The strain along [1-100] under uniaxial stress is sought at which the mean nearest-neighbour distance of WMoC (P3m1) reaches 2.098 Å, within 0.001 Å. This is answered by calculations with WC in GPAW. Available settings: -4.5, -3, -1.5 and 0 %. No other settings can be run.

The search is started at 0 %. The result is 2.109 Å.

The present value is too high. The side to search is set by a known relation: stretching a crystal usually moves its atoms apart. Accordingly −3 % is used. It yields 2.089 Å.

By a linear estimate, about −1.7 % is needed. This is rounded to −1.5 %. There, 2.098 Å is obtained.

The result is close enough to 2.098 Å, and the search is complete.